# Finding the right biaxial strain in its plane for a chosen band gap in GaInSe2 (single layer)

The goal is a band gap of 1.18 eV for GaInSe2 (single layer), give or take 0.04 eV. The question is what biaxial strain in its plane gets there. We use PBEsol calculations in VASP to find out. Runs were possible at a fixed set of settings only. These were 0, +1.2, +2.4 and +4.8 %.

The first run is at 0 %. It gives 1.63 eV.
The search began at an extreme setting. The result came out too high. Only settings on one side can bring it down, so +1.2 % is next. The new value is 1.40 eV.
Draw a straight line through the last two points. It reaches the target near +2.3 %. At +2.4 %, the nearest option, the result is 1.19 eV.
The value is within the tolerance. No further runs are needed.